# Effective hole mass as a selection criterion within crystals that contain indium

The question here is which of 15 crystals that contain indium has an effective hole mass of 0.871 mₑ, within 0.050 mₑ. The effective hole mass was calculated with r2SCAN in GPAW, for one candidate at a time. The geometries entering these calculations come from a prior relaxation with PBE.

Earlier calculations give the minimum direct gap of every candidate. These values are collected in the table below.

| candidate | structure | minimum direct gap (eV) |
|---|---|---|
| AlGaInAs3 | P3m1 | 0.444 |
| InB2P3 | R3 | 0.877 |
| GaInN2 | Cm | 0.701 |
| ScInN2 | R-3m | 2.824 |
| InB3N4 | P-43m | 3.865 |
| Ga2InB3N6 | P3m1 | 0.885 |
| GaInBi2O6 | P-6m2 | 2.244 |
| In2CdO4 | spinel | 1.448 |
| Al2Ga3InP6 | Pm | 1.848 |
| Al5InN6 | R3 | 3.371 |
| AlInP2 | P-4m2 | 2.070 |
| Lu2GaInO6 | P-6m2 | 2.619 |
| AlGaInN3 | Cc | 2.017 |
| CsInI2 | P-3m1 | 2.880 |
| AlGaIn2N4 | Pm | 0.966 |

Earlier results for crystals that contain indium show that those with a larger minimum direct gap mostly have a larger effective hole mass. We use this to guide the choice of candidates.

Starting with ScInN2, we obtain an effective hole mass of 0.430 mₑ. This is too low, so the next candidate should have a larger minimum direct gap. We chose InB3N4, with a minimum direct gap of 3.865 eV, which gives 0.902 mₑ. That matches the target of 0.871 mₑ, so this is the crystal sought, found after two runs.